The target is a strain normal to the plane of -0.52 % for Mg4ZnCdO6 (Pm), with an accepted deviation of 0.06 %. The required biaxial strain in the (001) plane is found from a series of r2SCAN calculations in the unnamed plane-wave code. Only the settings -1, -0.5, +0.5 and +1 % are available for runs.

The search is started at +0.5 %, where -0.26 % is found. The value obtained so far is too high. Since a crystal that is stretched in a plane usually gets thinner across it, the next run is made with +1 %, which gives -0.54 %. This is within the tolerance around the target of -0.52 %, and the search is ended after two runs.